Runs with PBE in VASP are used to determine the pressure at which ZnS (zinc blende) has a maximum zone-centre phonon frequency without LO shift of 282 cm⁻¹, within 2 cm⁻¹. Calculations are available only at 0, 1.5, 3 and 6 GPa.

The first run, at 0 GPa, gives 261 cm⁻¹. A value below the target from the first run, taken at an end of the range, leaves only one direction open. Next in that direction is 3 GPa, with a result of 281 cm⁻¹. As this is within the tolerance around the target, the search ends.